This search finds the thickness of a film with (001) faces for which the band gap of SrS (rock salt) equals 2.306 eV within 0.006 eV. Calculations: PBEsol, VASP. Calculations exist for 9, 12, 14.9 and 17.9 Å and for no other settings.

First run: 12 Å, giving 2.339 eV. The value is too high, but the direction is not yet known. A second run at 14.9 Å gives 2.303 eV. The value is close enough. The search ends after two runs.